### Finding the biaxial strain in the (0001) plane that gives CaH2O2 (P-3m1) its target volume per atom

At which biaxial strain in the (0001) plane does the volume per atom of CaH2O2 (P-3m1) hit 10.331 Å³, within 0.020 Å³? We find out by running PET-OMat-S+D3(BJ) calculations in UPET 0.3.1. The choice is restricted to the settings we can actually run, which are -1.5, -0.75, 0, +0.75 and +1.5 %.

Starting point: +1.5 %, which gives 10.829 Å³.

So far the result is too high. We know that stretching a crystal usually gives it more volume, so that points to +0.75 % as the next setting. It gives 10.693 Å³.

The straight line through the two most recent runs hits the target around −1.25 %. At −1.5 %, the nearest available setting, we get 10.340 Å³.

Good enough: it is inside the tolerance band around 10.331 Å³, so no further runs are needed.

All of the runs mentioned so far are summarised below, in the sequence in which they were made.

| strain (%) | volume per atom (Å³) |
|---|---|
| 1.5 | 10.829 |
| 0.75 | 10.693 |
| −1.5 | 10.340 |